# Finding the biaxial strain in the (10-10) plane that gives AlGaCu2O4 (P-3m1) a chosen minimum direct gap

At which biaxial strain in the (10-10) plane does the minimum direct gap of AlGaCu2O4 (P-3m1) reach 1.94 eV, within 0.01 eV? Calculations with PBE in VASP 6.6.1 answer this. Only the settings -2.4, -1.6, -0.8 and 0 % are available for runs.

The result of the first run, at −1.6 %, is 2.10 eV. The value is too high, but one run alone does not show the direction. A run at 0 % follows and gives 1.94 eV. The result lies within the tolerance, and the search stops here.